We search 12 films that contain germanium for an ionisation energy of 4.99 eV, allowing 0.10 eV. The ionisation energy of each candidate is computed separately with PBEsol in CP2K 2026.2. Earlier calculations already provide the mean nearest-neighbour distance for every candidate, listed here.

| candidate | crystal structure | film | mean nearest-neighbour distance (Å) |
|---|---|---|---|
| ZrGeO4(001) | I4_1/a | 7.9 Å | 1.851 |
| Si2GeC(11-20) | R3m | 3.4 Å | 1.943 |
| Ge4SnTe2S3(11-20) | R3m | 6.0 Å | 2.516 |
| GeTe(11-20) | R3m | 6.2 Å | 2.708 |
| GeSb2Te2Se2(10-11) | R-3m | 10.6 Å | 2.754 |
| HfGeO4(100) | Cmmm | 6.5 Å | 1.891 |
| CdGeAs2(110) | I-42d | 4.2 Å | 2.449 |
| GeSnO4(010) | Cmmm | 10.0 Å | 1.960 |
| GeO2(0001) | P3_221 | 7.6 Å | 1.773 |
| GeSnTeSe(11-20) | R3m | 10.5 Å | 2.709 |
| Sc2GeTe4(100) | I-4m2 | 8.9 Å | 2.806 |
| GeSnN2(010) | Ima2 | 3.8 Å | 1.900 |

For films that contain germanium, earlier results link a larger mean nearest-neighbour distance to a lower ionisation energy in most cases. Candidates are picked with this in mind.

Starting with Si2GeC(11-20), we obtain 4.72 eV. Since the value is below the target, we turn to ZrGeO4(001), with a smaller mean nearest-neighbour distance of 1.851 Å. It returns 7.57 eV. This is too high, so the next candidate has a larger mean nearest-neighbour distance: GeSnN2(010), with 1.900 Å. It gives 4.94 eV. This is within the tolerance, so this crystal is the one sought.